# Finding a crystal with a given ionisation energy among films with (110) faces that contain nitrogen

Which of 15 films with (110) faces that contain nitrogen has an ionisation energy of 6.162 eV, to within 0.100 eV? Calculations with PBEsol in the unnamed plane-wave code, one candidate at a time, answer this. Earlier calculations give the following band gaps for the candidates.

| candidate | crystal structure | film | band gap (eV) |
|---|---|---|---|
| YSc4InN6(110) | – | 9 Å, In at the surface | 0.4 |
| In2PN(110) | Pmc2_1 | 6.6 Å | 1.0 |
| YSc3InN5(110) | I4mm | 6.9 Å | 0.9 |
| AlGa2N3(110) | – | 10 Å, Al at the surface | 1.8 |
| YSc2N3(110) | I4/mmm | 4.6 Å | 0.3 |
| Ga2InN3(110) | – | 10 Å, In at the surface | 0.2 |
| ZnCN2(110) | I-42d | 9.3 Å | 3.2 |
| Li4HN(110) | I4_1/a | 5.1 Å | 1.6 |
| HfNF(110) | half-Heusler | 16.3 Å | 3.2 |
| La2SeNF(110) | C2/m | 11.4 Å | 1.9 |
| LiGe2N3(110) | Cmc2_1 | 14.3 Å | 2.5 |
| ScGa2N3(110) | – | 10 Å, Sc at the surface | 1.2 |
| ScN(110) | zinc blende | 8.6 Å | 1.5 |
| Sc4InN5(110) | C2/m | 12.1 Å | 0.9 |
| YSc4GaN6(110) | – | 9 Å, Ga at the surface | 0.3 |

Earlier results for films with (110) faces that contain nitrogen show that those with a larger band gap mostly have a higher ionisation energy, which guides the choice.

For Sc4InN5(110), the first candidate, the calculated ionisation energy is 3.960 eV.

This is below the target, so we move to a crystal with a larger band gap, namely ZnCN2(110) (3.2 eV), which gives 6.183 eV.

The result meets the target of 6.162 eV, so this is the crystal we wanted.